Search for a target shear modulus among crystals of four elements

We looked for a shear modulus of 48 GPa, within 2 GPa, among 14 crystals of four elements. One candidate at a time was calculated with PET-OMAD-S in UPET. The mean nearest-neighbour distance of each candidate is known from earlier calculations and is listed below.

```
candidate	structure	mean nearest-neighbour distance (Å)
MgHg4Te4Se	R3m	2.76
BaGaSnH	P3m1	2.20
Li2Zn2AsP	P-4m2	2.49
Mg2AlCuSe4	I-42m	2.45
Al2Ga3As3P2	Cm	2.40
AlGa3P2N2	P3m1	2.05
Ge4TeSe2S	C2/m	2.76
Ga5InAs4N2	Pm	2.20
AlGaBSb3	Imm2	2.49
CaZn2BiAs	P3m1	2.68
Cd4HgRh2Si	R3m	2.64
Zr3Hf2VN6	P3m1	2.21
In3BAs2P2	Pmm2	2.31
GaIn2As2N	Imm2	2.25
```

In earlier results for crystals of four elements, crystals whose mean nearest-neighbour distance is larger mostly have a lower shear modulus. We rely on this trend when selecting candidates.

For the first candidate, MgHg4Te4Se, the shear modulus came out as 10 GPa. With the result below the target, we turned to Li2Zn2AsP, whose mean nearest-neighbour distance of 2.49 Å is smaller. It yielded 47 GPa. It is therefore the crystal that was looked for. The search required two runs.